# Screening crystals of space group Imm2 for a given minimum optical phonon frequency

Sought: a crystal among 11 crystals of space group Imm2 with a minimum optical phonon frequency of 12.6 cm⁻¹, to within 3.0 cm⁻¹. Calculations use PBEsol in VASP, one candidate after another. Already available for each candidate is its mean atomic mass, as follows.

```
candidate	mean atomic mass (u)
Zn3CdHgSe5	90
Si4GePb	65
AlIn2AsP2	66
Ga2BP3	41
MgCd2Te3	105
BeHg2Te2S	116
MgZn3CdSe5	73
AlIn2SbP2	73
B5SbAs2P2	39
MgZn2Se2S	58
B3As2P	36
```

The choice rests on earlier results for crystals of space group Imm2, in which a higher mean atomic mass mostly comes with a lower minimum optical phonon frequency.

AlIn2SbP2 comes first. Its minimum optical phonon frequency is 50.1 cm⁻¹. The result is too high. Next is Zn3CdHgSe5, whose mean atomic mass is higher at 90 u, and it gives 25.6 cm⁻¹. A linear estimate puts the target near a mean atomic mass of 99 u, so MgCd2Te3, the nearest remaining at 105 u, comes next. The result is 33.1 cm⁻¹. MgCd2Te3 goes the wrong way, which shows that mean atomic mass is not all that matters. The search continues from here. Since the value is too high, BeHg2Te2S follows, with its higher mean atomic mass of 116 u. The result is 12.4 cm⁻¹. This crystal is the one that was looked for, so the search ends here.